# The longitudinal speed of sound of crystals of the NiAs type and the choice of a candidate

Among 12 crystals of the NiAs type, a crystal is sought whose longitudinal speed of sound is 4.743 km/s, within 0.200 km/s. Each candidate is calculated in turn with PBEsol, using VASP. Earlier calculations give the mean nearest-neighbour distance of each candidate, listed below.

```
candidate  mean nearest-neighbour distance (Å)
CoTe                                      2.58
TaN                                       2.22
AlN                                       2.04
MgS                                       2.59
CoRh                                      2.57
NbP                                       2.51
CdSe                                      2.83
NbS                                       2.50
CoBi                                      2.64
ZrS                                       2.61
VP                                        2.37
CdS                                       2.72
```

The choice is guided by earlier results for crystals of the NiAs type: in these, a larger mean nearest-neighbour distance mostly accompanies a lower longitudinal speed of sound. Starting with AlN, the result is 11.201 km/s. The value lies above the target. The next candidate has a larger mean nearest-neighbour distance: CoBi, at 2.64 Å, which gives 4.072 km/s. Drawing a straight line through the two latest results gives a mean nearest-neighbour distance of about 2.58 Å. CoTe, with 2.58 Å, is closest among those left and yields 4.807 km/s. This matches the target of 4.743 km/s within the tolerance, so the search is complete.